At what biaxial strain in the (001) plane does CdP2 (Pna2_1) have a strain normal to the plane of 2.33 %, within 0.20 %? Calculations with HSE06 in the unnamed plane-wave code answer this. Runs exist for -2.4, -1.2, +1.2 and +2.4 % only.

The search begins at -1.2 %, with a result of 1.14 %.

So far the result is too low, and a crystal that is stretched in a plane usually gets thinner across it. The search therefore moves to -2.4 %, which gives 2.31 %. The search is complete after two runs, since the result lies within the tolerance.